Screening crystals of space group P4/nmm for a target net spin moment per atom

Which of 9 crystals of space group P4/nmm has a net spin moment per atom of 0.347 μB, within 0.030 μB? We calculate the net spin moment per atom one candidate at a time with PBE in CP2K. The structures used here were obtained from an earlier relaxation with PBEsol.

Previous calculations provide the following values of density of states near the Fermi level for the candidates:

```
candidate  DOS within 0.2 eV of the Fermi level (states/eV per atom)
VMnAs                                                            0.9
CaMnSi                                                           0.7
LiFeAs                                                           0.6
LaMnAs                                                           0.7
Mn2Sb                                                            0.8
AlCo                                                             0.7
YFeAsO                                                           0.5
LiMnBi2                                                          0.7
CeRuPO                                                           0.3
```

Among crystals of space group P4/nmm, previous calculations indicate that those with a higher density of states near the Fermi level tend to have a larger net spin moment per atom. The search uses this trend. The search begins with YFeAsO. Its calculated net spin moment per atom is 0.072 μB. The value is too low. Next comes LiFeAs, with a higher density of states near the Fermi level of 0.6 states/eV per atom, giving 0.000 μB. Contrary to the expected trend, LiFeAs moves the result away from the target. The density of states near the Fermi level is clearly not the whole story. Since the value lies below the target, we choose LaMnAs, a crystal with a higher density of states near the Fermi level (0.7 states/eV per atom). It returns 0.356 μB. This crystal meets the target of 0.347 μB within the tolerance, so the search stops here.